The task: find the biaxial strain in the (0001) plane at which Hf3SnO8 (P3m1) has a band gap of 3.902 eV, within 0.006 eV. We calculate with LDA in Quantum ESPRESSO. Runs are available at -0.8, 0, +0.8 and +1.6 % and at no other setting, so the answer must be one of these.

We start with −0.8 % and obtain 3.921 eV. Our first choice is the setting at one end of the range, and the result is too high. Only one side is left to search. We continue with 0 %, which gives 3.889 eV. No available setting meets the tolerance. The target of 3.902 eV falls between −0.8 % and 0 %, of which 0 % comes closer with 3.889 eV. Interpolating linearly between them, we expect the target at roughly −0.33 %.